# Searching point defects in crystals that contain gallium for a target change in volume per atom

Target: a change in volume per atom of -1.2 %, within 0.1 %, among 8 point defects in crystals that contain gallium. Candidates are computed one by one using GFN1-xTB in tblite.

Earlier calculations give the distance to the site's neighbours of each candidate:

```
candidate   crystal structure                      defect  mean distance to neighbours (Å)
Ga4SnO8                  C2/m  Al-doped, cell of 26 atoms                            1.796
AlGa3AsP3                Amm2  Pb-doped, cell of 32 atoms                            2.765
GaAlAs2                  P3m1  Be-doped, cell of 48 atoms                            2.349
AlGa4As2P3               Imm2                      25% Ge                            2.543
GaAlP2                     Cm                      25% Zn                            2.521
Ga5InAs3P3                 Cm                     11.1% S                            2.530
AlGa2As3                 C222  Sb-doped, cell of 24 atoms                            2.608
Al2Ga3As5                 R3m  Bi-doped, cell of 30 atoms                            2.640
```

The choice is guided by earlier results for point defects in crystals that contain gallium: where the distance to the site's neighbours is larger, the change in volume per atom is mostly larger.

1. The search begins with Pb-doped AlGa3AsP3, at 2.4 %.
2. Since the value is too high, we pick Be-doped GaAlAs2 with its smaller distance to the site's neighbours (2.349 Å) and obtain -1.2 %.

That matches -1.2 % within tolerance, and this crystal is the one looked for, found after two runs.